I searched 8 crystals of space group R-3c for a minimum direct gap of 2.924 eV, allowing 0.100 eV. The calculations were made with WC in SIESTA, one candidate after another.

Earlier calculations provide the mean nearest-neighbour distance for all of the candidates, which I list here.

| candidate | mean nearest-neighbour distance (Å) |
|---|---|
| ScAlO3 | 1.915 |
| LuBO3 | 1.557 |
| LiTaO3 | 1.982 |
| CaCO3 | 1.511 |
| ScGaO3 | 1.879 |
| LaAlO3 | 2.025 |
| LiNbO3 | 1.986 |
| ScInO3 | 2.071 |

Earlier results for crystals of space group R-3c show that those with a larger mean nearest-neighbour distance mostly have a smaller minimum direct gap. I used this to guide the choice of candidates.

The first candidate was CaCO3, for which the minimum direct gap came out as 4.977 eV. This value is too high. A larger mean nearest-neighbour distance was called for, so I chose ScGaO3, at 1.879 Å, which gave 2.969 eV. This is the crystal sought. The search took two runs in total.